Choosing the strain along [010] under uniaxial stress that gives TiVGe4 (F222) a wanted volume per atom

The task is to find the strain along [010] under uniaxial stress that gives TiVGe4 (F222) a volume per atom of 15.355 Å³. The result may differ from the target by 0.020 Å³. Each run uses r2SCAN in the unnamed code. We can run calculations at the following settings only: 0, +1, +2 and +3 %.

A first calculation at 0 % yields 15.117 Å³. The current value is too low. From physics, stretching a crystal usually gives it more volume. The search therefore moves to +1 %. This run gives 15.236 Å³. The last two runs define a straight line. That line meets the target at about +2.0 %. The next run is at the nearest available setting, +2 %, and gives 15.353 Å³. That meets the target of 15.355 Å³. No further runs are needed.